At which biaxial strain in the (001) plane does the density of MnCoNi6 (P4/mmm) reach 8.74 g/cm³, within 0.01 g/cm³? Calculations with MEAM in LAMMPS answer this. The available settings are limited to -1.6, -0.8, 0, +0.8 and +1.6 %.

The first run, at 0 %, gives 8.69 g/cm³. The current value is too low. It is known that stretching a crystal usually lowers its density. The next setting is therefore −0.8 %, giving 8.74 g/cm³. That is close enough to the target, so the search stops here.